Target for Ba2LaRuO6 (P-1): a density of 6.592 g/cm³, within 0.004 g/cm³. I change the biaxial strain in the (100) plane and calculate each setting with PBEsol in the unnamed code. For this, I am restricted to runs at -0.5, 0, +0.5 and +1 %.

First setting tried: 0 %. Result: 6.620 g/cm³. The current value is too high, and stretching a crystal usually lowers its density. That points me to +0.5 %, which came out at 6.591 g/cm³. That matches 6.592 g/cm³ within tolerance. Done.